A band gap of 6.221 eV, within 0.200 eV, is wanted from one of 10 crystals that contain silicon. Calculations with r2SCAN+D3(BJ) in VASP test the candidates one after another. The geometries come from an earlier relaxation with PBEsol. As a guide, here is the known mean atomic mass of every candidate.

<table>
<tr><th>candidate</th><th>structure</th><th>mean atomic mass (u)</th></tr>
<tr><td>Si5PbC6</td><td>P3m1</td><td>35.0</td></tr>
<tr><td>CdSiH2O4</td><td>Pm</td><td>25.8</td></tr>
<tr><td>SiGeO4</td><td>P6_3mc</td><td>27.5</td></tr>
<tr><td>MgHgSi2O6</td><td>R3</td><td>37.7</td></tr>
<tr><td>La3Si2</td><td>P4/mbm</td><td>94.6</td></tr>
<tr><td>SiGeN2O</td><td>Cm</td><td>28.9</td></tr>
<tr><td>SiO2</td><td>P3_121</td><td>20.0</td></tr>
<tr><td>Si2GeN4</td><td>P2_1/m</td><td>26.4</td></tr>
<tr><td>SiGeP2O</td><td>Cc</td><td>35.7</td></tr>
<tr><td>MgHgSi2S6</td><td>R3</td><td>47.3</td></tr>
</table>

Earlier results on crystals that contain silicon show mean atomic mass and band gap moving in opposite directions in most cases. So a higher mean atomic mass points to a smaller band gap. MgHgSi2S6 is tried first. Its band gap is 1.751 eV. Since the value is too low, the next candidate has a lower mean atomic mass. That is SiO2 (P3_121), with 20.0 u. Its result is 6.463 eV. A straight line through the last two results puts the target at a mean atomic mass of about 21.4 u. The closest remaining candidate is CdSiH2O4, at 25.8 u. It gives 2.899 eV. This search found nothing. The target was 6.221 eV. Read with the search rule, the results so far put the mean atomic mass of the wanted crystal between 20.0 u and 25.8 u. No remaining candidate has a mean atomic mass in that range. The nearest result was 6.463 eV, for SiO2 (P3_121).